### Finding the biaxial strain in the (001) plane that gives TiO2 (Pbca) a chosen volume per atom

We ask at which biaxial strain in the (001) plane the volume per atom of TiO2 (Pbca) reaches 11.13 Å³, within 0.02 Å³, and answer with rigid-ion Morse calculations in LAMMPS. Here the calculation accepts only a few settings, namely -1.2, 0, +1.2 and +2.4 %.

A first calculation at 0 % gives 10.81 Å³.

So far the result is too low. We know that stretching a crystal usually gives it more volume. This points us to +2.4 %, and the run there gives 11.14 Å³.

That value lies close enough to the target, 11.13 Å³, and we stop after two runs.

Between the runs, an interpolation places exactly 11.13 Å³ at about +2.33 %.